## A target volume per atom among crystals that contain molybdenum

For 12 crystals that contain molybdenum, the volume per atom is calculated with PBE in VASP, candidate by candidate, until one reaches 17.7 Å³ within 0.3 Å³. Each candidate's mean atomic mass is available in advance and appears in the table below.

| candidate | structure | mean atomic mass (u) |
|---|---|---|
| Mo4Ge3Sn | R3m | 90 |
| MoTeS | F-43m | 85 |
| Ta3WMoC5 | Imm2 | 88 |
| ScTaMo2 | P2/m | 104 |
| Ta2MoC3 | I4/mmm | 82 |
| Sr2MgMoO6 | Fm-3m | 39 |
| GaMo6P | Pm-3 | 85 |
| NbMoO4 | P2_1/c | 42 |
| AlCuWMo | F-43m | 93 |
| WMoO4 | Cmmm | 57 |
| TaV2MoCN3 | P3m1 | 54 |
| VMoC | P3m1 | 53 |

Among crystals that contain molybdenum, a higher mean atomic mass mostly goes with a larger volume per atom, according to earlier results. This guides the choice of candidates.

1. The first run, for GaMo6P, yields a volume per atom of 14.9 Å³.
2. Too low. The next candidate, AlCuWMo, has a higher mean atomic mass of 93 u and gives 14.9 Å³.
3. To raise the result, the search moves to a higher mean atomic mass, choosing ScTaMo2 (104 u). Its result is 17.5 Å³.

This crystal is the one that was looked for, and the search ends after three runs.